**Finding the share of Se replaced by Te that gives SrSe (rock salt) the wanted Poisson's ratio**

I need the share of Se replaced by Te at which SrSe (rock salt) has a Poisson's ratio of 0.2392, with a tolerance of 0.0006. To find it I ran PBEsol calculations in VASP at several settings. For this check, calculations are possible at 0, 25, 50, 75 and 100 % only, and I cannot add intermediate settings.

Starting point: 25 %, with a result of 0.2382. The value is below the target. With only one point I cannot tell which way to move, so I ran a second calculation at 0 %, which gives 0.2353.

Wrong direction. The next run is at 50 %, on the other side, with 0.2410. Conclusion: no available setting gives 0.2392 within tolerance. The results for 25 % and 50 %, which sit next to each other, fall on either side of it. 25 % comes closest with 0.2382. Interpolating linearly between the two, I expect the target at about 34 %.